# Finding the strain along [001] under uniaxial stress that gives TiN (rock salt) a chosen Fermi velocity

Using VASP with PBEsol, we search for the strain along [001] under uniaxial stress giving TiN (rock salt) a Fermi velocity of 7.28 ×10⁵ m/s, within 0.01 ×10⁵ m/s. Only the settings -2, -1, 0, +1 and +2 % are available for runs.

Starting at -1 %, the calculation yields 7.39 ×10⁵ m/s. That is too high, and one run does not show which way to go, so a second run follows at -2 %. It gives 7.43 ×10⁵ m/s. Drawing a straight line through the last two points puts the target near +1.7 %. We run the closest available setting, +2 %, and get 7.21 ×10⁵ m/s. A straight line through the last two runs reaches the target at about +0.7 %. The nearest available setting is +1 %, which gives 7.28 ×10⁵ m/s. The target of 7.28 ×10⁵ m/s is thus met within the tolerance after four runs.